Biaxial strain in the (0001) plane as a control on the volume per atom of Si3GeO8 (P321)

At which biaxial strain in the (0001) plane would the volume per atom of Si3GeO8 (P321) come to 15.632 Å³, within 0.060 Å³? We answered this with MACE-MPA-0+D3(BJ) runs in MACE 0.3.16. Only the settings -2, -1, 0, +1 and +2 % were accessible to the calculations.

A first run at 0 % gave 16.230 Å³.

The value was too high. Since stretching a crystal usually gives it more volume, the next run used −2 %, which gave 15.674 Å³. That result lay close enough to the target of 15.632 Å³, so no further runs were made.